# Tuning the density of Ru (hcp) by biaxial strain in the (0001) plane

This experiment determines, with PBEsol in VASP 6.6.1, the biaxial strain in the (0001) plane at which Ru (hcp) has a density within 0.03 g/cm³ of 13.21 g/cm³. Calculations can be carried out at the following settings only: -3, -2, -1 and 0 %.

An initial run at −1 % returns 12.79 g/cm³. At this stage the result is too low, and stretching a crystal usually lowers its density. Setting −2 % is therefore run next. It gives 12.99 g/cm³. A straight line through the last two runs reaches the target at about −3.1 %. The nearest available setting is −3 %, which gives 13.19 g/cm³. The value is within the tolerance, which ends the search after three runs.